This search covers 9 crystals with the cubic Laves structure that contain cobalt. The aim is an elastic constant C44 of 158.2 GPa, with a tolerance of 3.0 GPa, and the elastic constant C44 is computed with PBEsol in the unnamed plane-wave code for one candidate at a time.

For each candidate, the mean nearest-neighbour distance is known from previous calculations, as listed below.

| candidate | mean nearest-neighbour distance (Å) |
|---|---|
| MnCo2 | 2.443 |
| Co2W | 2.443 |
| ZrCo2 | 2.543 |
| HfCo2 | 2.531 |
| Co2Mo | 2.443 |
| TaCo2 | 2.484 |
| NbCo2 | 2.485 |
| ThCo2 | 2.660 |
| ScCo2 | 2.533 |

Within crystals with the cubic Laves structure that contain cobalt, earlier results link a larger mean nearest-neighbour distance to a lower elastic constant C44 in most cases. This relation shapes the choice of candidates.

The first candidate is HfCo2, and its elastic constant C44 comes out as 119.0 GPa. That is too low, so the next candidate should have a smaller mean nearest-neighbour distance. We chose TaCo2, whose mean nearest-neighbour distance is 2.484 Å, and it gives 156.7 GPa. The result lies close enough to 158.2 GPa, which makes this crystal the one we wanted. The search ended after two runs.